The goal is to find, among 11 crystals that contain aluminium, a crystal with a Debye temperature of 951.06 K. A deviation of 30.00 K is accepted. The Debye temperature of each candidate is computed separately with PET-OMAD-S in UPET.

Each candidate's mean atomic mass is already known. The table below shows these values.

```
candidate     structure  mean atomic mass (u)
Al2CuAg             R3m                  56.3
Al4As3P           I-42m                  45.5
Li4Al3GaC4        P-43m                  18.9
Al3GaP4           P-43m                  34.3
Al5Ga2As6P           Cm                  53.9
Al4PN3            Pm-3m                  22.6
Al2Ga5Bi3As4        R3m                  94.9
TaAl2W5           P-4m2                 144.3
Al2InSbP2          P3m1                  58.7
AlNi               R-3m                  42.8
InAlN2           Pmn2_1                  42.5
```

The choice of candidates follows a trend seen in earlier results for crystals that contain aluminium. In these, a higher mean atomic mass usually comes with a lower Debye temperature.

We start with Al4As3P. The calculation gives 391.10 K.

The value is below the target. The next candidate needs a lower mean atomic mass. Li4Al3GaC4 has 18.9 u and gives 952.99 K.

Li4Al3GaC4 meets the target with 952.99 K. The search took two runs.